For HfSnO4 (Cmmm), the strain along [100] under uniaxial stress giving a band gap of 4.517 eV within 0.020 eV is located by calculations with GLLB-SC in GPAW. The calculations used structures previously relaxed with PBE. Calculations are available only at the following settings: 0, +1, +2 and +3 %.

Starting at 0 %, the calculation returns 4.561 eV. The first run used the extreme setting at one end of the available range, and its value was already too high. Only settings on one side of it could therefore bring the value down, and the next run used +2 %, which gave 4.388 eV. The target lies between the results at 0 % and +2 %, so the next run is at +1 %, between the two. It gives 4.476 eV. The target of 4.517 eV falls between the results for 0 % and +1 %, which are neighbouring settings. Both results miss it by more than the tolerance. The nearest is +1 %, which gives 4.476 eV. On a straight line between the two, the target corresponds to roughly +0.5 %.